Which of 9 crystals of space group P-3m1 has a density of 4.46 g/cm³, within 0.30 g/cm³? We calculate the density for one candidate at a time, with revPBE in GPAW 26.7.0.

Each candidate's mean atomic mass is already available:

| candidate | mean atomic mass (u) |
|---|---|
| MgBe2As2 | 38.43 |
| MgAu2C2 | 88.45 |
| Si3Sn | 50.74 |
| BaCd2As2 | 102.40 |
| NbMo2 | 94.94 |
| PdPtTe2 | 139.18 |
| Mg3SO2 | 22.83 |
| MgAl2C2 | 20.46 |
| NaLiMg2Pd2H6 | 24.79 |

In earlier results for crystals of space group P-3m1, the density mostly rises with the mean atomic mass, so a higher mean atomic mass points to a higher density. This guides our choice.

First comes PdPtTe2: 10.29 g/cm³. Too high. We pick a crystal with a lower mean atomic mass, Si3Sn (50.74 u), and get 3.46 g/cm³. That is too low, so the next crystal should have a higher mean atomic mass: MgAu2C2, with 88.45 u. It gives 9.92 g/cm³. Here the search finds nothing. Going by the results and by the rule that guided the search, the mean atomic mass of the wanted crystal should lie between 50.74 u and 88.45 u. No untried candidate has a mean atomic mass in that range. Of all results, the one for Si3Sn came closest, at 3.46 g/cm³.